**Screening crystals of space group Cm for a target formation energy**

Sought is the one among 16 crystals of space group Cm whose formation energy equals -0.401 eV/atom within 0.090 eV/atom. Each candidate is calculated in turn with MACE-MPA-0+D3(BJ) using MACE 0.3.16. Known values of mean nearest-neighbour distance, from earlier calculations, are collected in the table below for all candidates.

```
candidate    mean nearest-neighbour distance (Å)
Mg2SiGeO6                                  1.818
TaNb3Sb4                                   2.778
W2MoSe2S4                                  2.434
AlB3PN3                                    1.541
Bi3SbTe6                                   3.071
ScAl2InSe6                                 2.494
Cd4TeSe2S                                  2.632
Ga3InS4                                    2.371
Al2SbP                                     2.426
Ga5In3TeSe7                                2.521
Mg2TiSiO6                                  1.838
YSc4In2N7                                  2.247
BiSb3Te4Se2                                2.991
Cd2TeSe                                    2.708
InCdAgSe3                                  2.606
GaIn2Se2S                                  2.540
```

In earlier results for crystals of space group Cm, those with a larger mean nearest-neighbour distance were mostly the ones with a higher formation energy. This is used to pick the next candidate.

A first calculation, for AlB3PN3, yields a formation energy of -0.636 eV/atom. With the value below the target, Mg2SiGeO6 is tried next for its larger mean nearest-neighbour distance of 1.818 Å. The result is -2.548 eV/atom. Contrary to the rule of thumb, the result for Mg2SiGeO6 is further from the target. The mean nearest-neighbour distance alone does not settle the matter, and the search proceeds. Since the result is too low, the next candidate has a larger mean nearest-neighbour distance. BiSb3Te4Se2, with 2.991 Å, gives -0.241 eV/atom. The last two results, joined by a straight line, point to a mean nearest-neighbour distance of about 2.910 Å. Taking TaNb3Sb4 (2.778 Å), the closest remaining, gives -0.128 eV/atom. Against the rule of thumb, TaNb3Sb4 moved the result away from the target. Clearly the mean nearest-neighbour distance is not the only factor, and the search goes on. Since the result is too high, the next candidate has a smaller mean nearest-neighbour distance. Cd4TeSe2S, with 2.632 Å, gives -0.528 eV/atom. Next is Cd2TeSe, with a mean nearest-neighbour distance of 2.708 Å, closest among the remaining candidates to the estimate of 2.678 Å from a straight line through the last two results. It gives -0.456 eV/atom. Since the result falls within the tolerance of the target, this crystal is the answer and the search ends.